Goal for CaCl2 (R-3m): find the number of layers at which its minimum direct gap reaches 7.05 eV, within 0.03 eV. We calculate this with HSE06@PBE in GPAW 26.7.0. The structures used here were relaxed with rev-vdW-DF2 first. The available settings are limited to 1, 2, 3 and 5 layers, and the answer must be sought among these.

The first run, at 1 layer, gives 7.69 eV. Since the first run already used an extreme setting and its value was too high, the search can only move one way. 3 layers is next and gives 7.15 eV. The last step helped but didn't reach the target. Next, 5 layers, with 7.03 eV. This falls within the tolerance of the target, and the search ends after three runs.